At which strain along [11-20] under uniaxial stress does the density of states near the Fermi level of Ti2Ge2Te5 (P-3m1) reach 0.734 states/eV per atom, within 0.004 states/eV per atom? I answer this with LDA calculations in SIESTA. I took crystal structures that had already been relaxed with rev-vdW-DF2. You can choose among 0, +1, +2 and +3 %, since these are the settings at which runs can be done.

I begin with +2 %, which yields 0.765 states/eV per atom. Since the result is too high and one run shows no direction, I add a run at 0 %. It gives 0.712 states/eV per atom. A straight line through the last two runs reaches the target at about +0.8 %. The nearest setting available is +1 %, and it gives 0.736 states/eV per atom. That is within the tolerance, which ends the search.